## Selecting from crystals that contain cadmium by electronic permittivity

Which of 9 crystals that contain cadmium has an electronic permittivity of 3.238, within 0.100? We calculated the electronic permittivity with PBE in VASP 6.6.1, one candidate at a time.

For each candidate, the band gap is known from earlier calculations, as shown in the following table.

```
candidate  structure  band gap (eV)
Cd4P6ICl          C2            1.1
Zn2CdS3         Imm2            1.5
CdHSCl        P6_3mc            2.5
Mg2ZnCdO4       P4mm            0.4
ZrHfCd2O6         R3            2.3
CdHOF         P6_3mc            2.2
CsCdBr3     P6_3/mmc            2.9
MgCdTe2        I-42d            1.4
CdZnS2         P-4m2            1.4
```

Earlier results for crystals that contain cadmium show that those with a larger band gap mostly have a lower electronic permittivity. We used this to guide the choice.

CdZnS2 was calculated first. It gives 6.122. To lower the result, we chose CdHSCl, whose band gap is larger (2.5 eV). This gives 3.746. A straight line through the last two results points to a band gap near 2.7 eV. The nearest candidate left is CsCdBr3 (2.9 eV), and it gives 3.261. The result is within the tolerance, so the search ends with this crystal after three runs.